The search concerned 13 crystals that contain tellurium. A band gap of 0.75 eV, with a tolerance of 0.10 eV, was to be found, and the candidates were calculated one at a time at the mBJ level with VASP 6.6.1. The calculations were based on structures relaxed in advance with PBEsol.

For all candidates, the mean atomic mass was known beforehand. The values are given below.

| candidate | structure | mean atomic mass (u) |
|---|---|---|
| Lu8Te3SO8 | P4/mmm | 97 |
| LiZnPTe4 | I-4 | 88 |
| Hg2Pb2Te2SeS | Pmm2 | 148 |
| LiLaTe2O8 | I-4 | 44 |
| Hg2TeSe | R3m | 152 |
| HgTe | zinc blende | 164 |
| Cd2HgTe3 | P3m1 | 135 |
| PbTe2O5 | P2_1/c | 68 |
| MgCd2Te3 | P3m1 | 105 |
| HgZnTe2 | P-4m2 | 130 |
| MgCu2SiTe4 | I-4 | 86 |
| ZnHg2Te3 | Cc | 142 |
| Ge4PbTe2Se3 | R3m | 99 |

For crystals that contain tellurium, it was found earlier that the band gap is mostly smaller where the mean atomic mass is higher. This trend is used in selecting candidates.

A first calculation for HgTe gave 0.00 eV. A result below the target was obtained, so ZnHg2Te3 was selected, having a lower mean atomic mass of 142 u. The calculation gave 0.75 eV. The target of 0.75 eV is thus met within the tolerance, and the search is concluded after two runs.